Calculations with PBE in the unnamed code, made for one candidate at a time, are used to identify which of 11 crystals that contain scandium has a maximum zone-centre phonon frequency without LO shift of 167.05 cm⁻¹, within 20.00 cm⁻¹.

Each candidate's mean atomic mass, known beforehand, is given in the following table.

```
candidate           mean atomic mass (u)
Y2Sc3GaN6 (R3)                      38.9
ScNbO4 (Cmmm)                       33.6
YScAl2O6 (Imm2)                     28.4
Na3ScCl6 (P2_1/c)                   32.7
Y3ScAu4 (Im-3m)                    137.4
Sc3Ga2N5 (C2/m)                     34.4
Sc3InO6 (R-3)                       34.6
Sc3In2N5 (C2/m)                     43.5
ScPS4 (I-4)                         34.0
Sc2P3H3O9 (P6_3/m)                  19.4
ScNbB2 (Pmn2_1)                     39.9
```

Guided by earlier results for crystals that contain scandium, in which a higher mean atomic mass mostly came with a lower maximum zone-centre phonon frequency without LO shift, the search picks its candidates accordingly. The search starts with Na3ScCl6, whose maximum zone-centre phonon frequency without LO shift is found to be 303.93 cm⁻¹. Because the last result is too high, Y2Sc3GaN6 is chosen next for its higher mean atomic mass, 38.9 u. It yields 623.34 cm⁻¹. With Y2Sc3GaN6, the value moves away from the target despite the rule of thumb, so the mean atomic mass cannot be all that counts. The search proceeds. Because the last result is too high, Sc3In2N5 is chosen next for its higher mean atomic mass, 43.5 u. It yields 521.60 cm⁻¹. Since the result exceeds the target, the next candidate is Y3ScAu4, with a higher mean atomic mass of 137.4 u. Its result is 161.01 cm⁻¹. In total four runs were needed to find the crystal that was looked for.